**Matching a wanted maximum zone-centre phonon frequency without LO shift within crystals of space group P3m1**

This search goes through 13 crystals of space group P3m1 looking for a maximum zone-centre phonon frequency without LO shift of 553 cm⁻¹, within 20 cm⁻¹. We run PBEsol in the unnamed plane-wave code on one candidate at a time.

The table below collects the bulk modulus of each candidate, taken from earlier calculations.

```
candidate    bulk modulus (GPa)
TiAl2Rh                     125
ZrMoN                       224
MgHg5Te3Se3                  44
SnPb7                        31
Al3GaIn2P6                   78
BeCdHgSe3                    55
VMoC                        262
ZrHfRuN3                    296
AlGaCO                      127
InAuPd2                     142
Ge3C                         94
MgHg2Te3                     40
Cu6TeSeS4                    87
```

For crystals of space group P3m1, past results suggest that a higher maximum zone-centre phonon frequency without LO shift usually comes with a higher bulk modulus. We pick candidates with that in mind. The search opens with MgHg5Te3Se3. Its maximum zone-centre phonon frequency without LO shift is 241 cm⁻¹. The result is below the target, so the next pick has a higher bulk modulus. That is InAuPd2, with 142 GPa, and it gives 212 cm⁻¹. With InAuPd2, the value went the wrong way. So the bulk modulus is only part of the picture, and we continue. Since we fell short, the next candidate is ZrHfRuN3, whose bulk modulus is higher at 296 GPa. It comes out at 588 cm⁻¹. The straight line through the last two results reaches the target at a bulk modulus of about 282 GPa, so VMoC, with 262 GPa, is next. It comes out at 685 cm⁻¹. For VMoC the result moved away from the target, which shows that the bulk modulus alone does not settle it. The search continues. To bring the value down to the target, we chose a crystal with a lower bulk modulus, namely ZrMoN at 224 GPa. The result is 560 cm⁻¹. That matches the target of 553 cm⁻¹, so this crystal is our answer and the search is done.